At what pressure does Cs2Ge2I3Br3 (Pmmm) reach a minimum direct gap of 0.83 eV, within 0.01 eV? I worked it out with HSE06@PBE calculations in GPAW. All geometries had been relaxed with PBE before I ran these calculations. Keep in mind that I can only compute at 0, 0.5, 1 and 1.5 GPa.

At 0 GPa the first calculation gives 1.12 eV. With the first run placed at one end of the range of settings and its result too high, all remaining candidates lie on a single side. Among them, 1 GPa comes next, and it gives 0.92 eV. The straight line through the last two results hits the target around 1.45 GPa. The closest setting is 1.5 GPa, and that gives 0.83 eV. That falls inside the tolerance, and the search took three runs in total.

The table below lists all of these runs in the order I ran them.

```
pressure (GPa),minimum direct gap (eV)
0,1.12
1,0.92
1.5,0.83
```